This entry records the search for a crystal, among 11 crystals that contain oxygen, with a density of 9.631 g/cm³, within 0.100 g/cm³. The density is calculated with PET-OMat-S in UPET, one candidate at a time.

The values of the mean atomic mass, known beforehand for all candidates, are given in the table below.

\begin{tabular}{lrr}
\hline
candidate & structure & mean atomic mass (u) \\
\hline
Sr2FePtO6 & P4/mmm & 52.22 \\
Li4MoO4 & I4/m & 20.86 \\
MgCdCo4O8 & F-43m & 35.75 \\
LiFeAsO4 & I-4 & 28.81 \\
HfAg2WO6 & C2 & 67.41 \\
Li2SnO3 & C2/c & 30.10 \\
HfSnSO2 & P4/mmm & 72.25 \\
LiLaV2O7 & I-4m2 & 32.70 \\
Li2NiW2O8 & P-1 & 43.71 \\
HfTa3O8 & C2/m & 70.78 \\
Mg14CoCuO16 & P4/mmm & 22.46 \\
\hline
\end{tabular}

The search is guided by earlier results for crystals that contain oxygen: in these, a higher mean atomic mass is mostly accompanied by a higher density. For the first candidate, Mg14CoCuO16, the calculation yields 3.855 g/cm³. Too low. The search turns to HfTa3O8, whose mean atomic mass of 70.78 u is higher, and finds 9.645 g/cm³. This crystal therefore meets the target of 9.631 g/cm³ within the tolerance and is the one sought.